## Finding the biaxial strain in the (001) plane that gives Sc2GeTe2Se2 (I-4m2) a chosen density

This section searches for the biaxial strain in the (001) plane that brings the density of Sc2GeTe2Se2 (I-4m2) to 5.417 g/cm³, to within 0.020 g/cm³, using r2SCAN calculations in GPAW. Calculations can be run only at the settings -3.6, -2.4, -1.2 and 0 %, so the answer has to be taken from among these values.

The result of the first run, at 0 %, is 5.244 g/cm³. Here the value is too low, and stretching a crystal usually lowers its density. This points to -1.2 % as the next setting, which yields 5.352 g/cm³. Following a straight line through the last two runs, the target lies near -1.9 %. The next run uses -2.4 %, the nearest setting, and gives 5.465 g/cm³. The search ends without a match. The target, 5.417 g/cm³, lies between the results of the neighbouring settings -2.4 % and -1.2 %, and both miss it by more than the tolerance. The nearest is -2.4 % at 5.465 g/cm³, and linear interpolation places the target near -1.9 %.